This section reports on a search among 11 crystals of four elements for one with a longitudinal speed of sound of 5.9 km/s, with a tolerance of 0.2 km/s. Each candidate is calculated in turn with PET-OMat-S in UPET.

For all candidates the mean atomic mass is available in advance. The values are as follows.

| candidate | mean atomic mass (u) |
|---|---|
| Co2NiRuSi8 (R3m) | 42 |
| AlAgSeS (Cc) | 61 |
| NiAuPdSn (P3m1) | 120 |
| ZrTaCN (P4/mmm) | 75 |
| Zr2HfTiN4 (Pmm2) | 58 |
| ScAlGa2N4 (R3m) | 33 |
| CrW3Mo2N6 (R3) | 73 |
| Cd2GePbAs4 (I-4) | 101 |
| Al2GaP2N (Imm2) | 33 |
| VGaGeC (R3m) | 51 |
| TaWCN (P3m1) | 98 |

Within crystals of four elements, earlier results suggest that the longitudinal speed of sound is mostly lower where the mean atomic mass is higher. The candidates are chosen with this in mind.

1. The first candidate is CrW3Mo2N6, whose longitudinal speed of sound comes out as 7.1 km/s.
2. As the value is too high, the search moved to a higher mean atomic mass, taking TaWCN (98 u). The outcome was 6.4 km/s.
3. Joining the last two results by a straight line gives a mean atomic mass of about 116 u for the target. Among those left, NiAuPdSn (120 u) is nearest, and its result was 3.3 km/s.
4. From a linear estimate through the last two points, a mean atomic mass of about 102 u is expected to meet the target. Cd2GePbAs4, with 101 u, lies closest, and it gave 3.5 km/s.

The search is complete, and it has not produced a match. Taking the results to date and the guiding rule into account, the mean atomic mass of the wanted crystal should be between 98 u and 101 u. The untried candidates do not include any with a value in that interval. The closest result obtained was 6.4 km/s, for TaWCN.